Question: what biaxial strain in the (100) plane gives La2AlFeO6 (C2/m) an in-plane stress of 4.26 GPa, within 0.50 GPa? The runs below use PET-OMat-S as implemented in UPET 0.3.1. Runs are available at -2, -1, +1 and +2 % and at no other settings.

At -2 %, the result is -5.13 GPa. So far the result is too low. Because more stretching needs more tensile stress, the next run used -1 %. It gives -2.41 GPa. From a straight line through the last two points, the target lies at roughly +1.5 %. I use +1 % and get 1.10 GPa. The linear estimate from the last two runs is about +2.8 %. I run the closest setting, +2 %, and get 3.93 GPa. The value is close enough to 4.26 GPa, so I end the search after four runs.